The question here is the biaxial strain in the (0001) plane at which CaCd2P2 (P-3m1) attains a density of 5.13 g/cm³, within 0.01 g/cm³, and it is answered by calculations with PBEsol in VASP 6.6.1. Runs could be performed at -2, -1, 0, +1 and +2 % and at no other settings.

Starting at +1 %, the value obtained is 4.94 g/cm³. Here the value was too low, and stretching a crystal usually lowers its density. The next setting chosen on that basis was 0 %, giving 5.00 g/cm³.

By a linear estimate from the last two runs, the target lies at about −2.2 %. At −2 %, the nearest setting available, the value is 5.13 g/cm³. Since this is within the tolerance of the target value, the search was complete after three runs.